The question is which of 10 crystals of two elements reaches a density of 8.80 g/cm³ within 0.50 g/cm³. Calculations with LDA in VASP address one candidate at a time. Known mean atomic mass for all candidates:

```
candidate    structure  mean atomic mass (u)
Ni2H         CdI2 type                 39.46
PtMo              Pmma                145.52
LaH3            I4/mmm                 35.48
YTe          rock salt                108.25
NbTe           WC type                110.25
Si7Ge            P-43m                 33.65
HfN          NiAs type                 96.25
GeS               Pnma                 52.34
Au2Bi      cubic Laves                200.97
NaSc3       Cu3Au type                 39.46
```

Among crystals of two elements, a higher mean atomic mass mostly goes with a higher density, according to earlier results. The search uses this. YTe is calculated first: 6.55 g/cm³. Below target. PtMo, whose mean atomic mass is higher at 145.52 u, gives 16.46 g/cm³. Linear estimate: target at mean atomic mass ≈ 116.71 u. The closest remaining candidate, NbTe at 110.25 u, gives 8.89 g/cm³. This is the crystal that was sought. The search ends.